The target is a surface energy of 0.783 J/m², with a tolerance of 0.070 J/m². We compute candidates from 16 films that contain indium one after the other, using PBE in Quantum ESPRESSO 7.5.

Earlier calculations give the mean nearest-neighbour distance for every candidate, as the following table shows.

```
candidate          crystal structure    film  mean nearest-neighbour distance (Å)
In2AsP(11-20)                    R3m   8.6 Å                                 2.58
InBi(001)                     P4/nmm  10.0 Å                                 3.10
Sc2InN3(10-10)                 P-3m1  11.3 Å                                 2.14
Ga3In2As3N2(100)                Imm2   5.8 Å                                 2.28
AlInCu2Se4(11-20)              P-3m1   7.9 Å                                 2.38
In2Ir(010)                      Fddd   7.5 Å                                 2.72
YScInN3(11-20)                  P3m1  10.1 Å                                 2.18
InP(10-10)                  wurtzite  14.6 Å                                 2.55
In4AuIr(11-20)                  R-3m   9.2 Å                                 2.74
Ba4In2Te2S5(100)              P4/mbm   4.2 Å                                 2.75
LiInO2(001)                 I4_1/amd   7.1 Å                                 2.18
Al3GaIn2N6(10-10)               P31m  14.8 Å                                 1.93
InAs(110)                zinc blende   8.8 Å                                 2.66
AlIn2As2P(010)                    Cm   8.4 Å                                 2.47
GaInSb2(11-20)                   R3m   6.8 Å                                 2.73
In2BiSb(11-20)                   R3m   7.2 Å                                 2.90
```

Among films that contain indium, a larger mean nearest-neighbour distance has mostly gone together with a lower surface energy in earlier results, and the search makes use of this.

The search opens with Sc2InN3(10-10). Its surface energy is 2.608 J/m².

The result lies above the target. We move to a larger mean nearest-neighbour distance and choose In2BiSb(11-20) (2.90 Å), which yields 0.314 J/m².

Drawing a straight line through the last two results, we expect the target at a mean nearest-neighbour distance of about 2.74 Å. The nearest candidate left is In4AuIr(11-20) (2.74 Å), which yields 0.741 J/m².

The value meets the target of 0.783 J/m² within the tolerance, so this crystal is the one we want.